Required biaxial strain in the (0001) plane for a given volume per atom of TaMo (R-3m)

I need the biaxial strain in the (0001) plane at which TaMo (R-3m) has a volume per atom of 16.818 Å³, with a tolerance of 0.040 Å³. To find it I ran PET-OMAD-S calculations in UPET at several settings. Only the following settings can be run: 0, +1.5, +3 and +4.5 %.

The first run, at +4.5 %, gives 17.131 Å³. Status: the value is too high. From physics, stretching a crystal usually gives it more volume. I therefore ran +3 % next, which returned 16.819 Å³. That meets the target within tolerance. I ended the search after two runs.